To find the biaxial strain in the (100) plane at which the minimum direct gap of BaSn2PbO6 (Pmm2) comes to 1.14 eV within 0.03 eV, we ran PBE calculations in VASP 6.6.1. Only the settings -1, 0, +1 and +2 % were available for the runs.

A first run was made at 0 % and gave 1.31 eV. Because the value was too high and one run gave no direction, we made a second run at +1 %. It came out at 1.14 eV. That result met the target of 1.14 eV, and no further runs were made.